The question is at which biaxial strain in the (110) plane the density of states near the Fermi level of TaNb2AlW4 (P4/mmm) reaches 0.89 states/eV per atom, within 0.01 states/eV per atom. We answer it with r2SCAN calculations in GPAW 26.7.0. The available runs are at 0, +1.2, +2.4 and +3.6 % only.

We start at +1.2 % and get 0.82 states/eV per atom. The value falls short, but one run gives no direction. At +2.4 % we get 0.87 states/eV per atom. Good direction, not there yet. Going further to +3.6 % gives 0.89 states/eV per atom. That lands within the tolerance around the target 0.89 states/eV per atom, and we stop.